## LiBiI4 (Imma): finding the biaxial strain in the (001) plane that gives the wanted band gap

Goal: a band gap of 2.32 eV for LiBiI4 (Imma), within 0.01 eV, by adjusting the biaxial strain in the (001) plane. Calculations: HSE06@PBE, GPAW. I used structures that had already been relaxed with r2SCAN. The only settings available for runs are -1, -0.5, 0, +0.5 and +1 %.

At 0 % the result is 2.35 eV.

Too high so far. With only one point the direction is unclear, so the second run is at -0.5 %, giving 2.37 eV.

I reversed direction and ran +0.5 %, which gives 2.32 eV.

That is within the tolerance, so the search ends here.

Here are all the runs described above, in the order I made them.

```
strain (%)  band gap (eV)
0                    2.35
-0.5                 2.37
0.5                  2.32
```